This example searches among 11 sulfur vacancies in crystals that contain sulfur. The goal is a defect formation energy of 3.3 eV, within 0.1 eV. Each run calculates one candidate with PBE+D3(BJ) in VASP. Earlier calculations give the maximum shift of a host atom of each candidate. They are listed below.

```
candidate   crystal structure                                                                                defect  max. shift of a host atom (Å)
Mo2TeSeS2                P3m1                                             S vacancy (site 2 of 2), cell of 23 atoms                            0.1
WSeS                      R3m                                                           S vacancy, cell of 35 atoms                            0.1
Nb2W2SeS7                  Pm                                             S vacancy (site 2 of 7), cell of 23 atoms                            0.2
Sn2SeS3                  P3m1                                             S vacancy (site 5 of 6), cell of 35 atoms                            0.7
NbMoSe2S2                P3m1                                            S vacancy (next to 3 Mo), cell of 23 atoms                            0.1
GaInS2                  P-6m2                                            S vacancy (next to 3 In), cell of 31 atoms                            0.2
W2Mo2Se5S3                 Pm                                             S vacancy (site 1 of 3), cell of 23 atoms                            0.1
TaMo3Te3S5                 Pm                                             S vacancy (site 4 of 5), cell of 23 atoms                            0.2
W2SeS3                  P-6m2                                             S vacancy (site 3 of 3), cell of 35 atoms                            0.0
TiSnS4                  P-3m1  S vacancy (next to 3 Ti), −1.2% biaxial strain in the (0001) plane, cell of 23 atoms                            0.3
W2TeS3                   P3m1                                             S vacancy (site 2 of 3), cell of 23 atoms                            0.1
```

Among sulfur vacancies in crystals that contain sulfur, a larger maximum shift of a host atom mostly goes with a lower defect formation energy. This is known from earlier results, and it guides our choice.

We start with the S vacancy in W2Mo2Se5S3. The result is 3.6 eV. The value is above the target. The next candidate should have a larger maximum shift of a host atom. We take the S vacancy in Nb2W2SeS7, whose maximum shift of a host atom is 0.2 Å. The result is 3.3 eV. This crystal is the one we were looking for.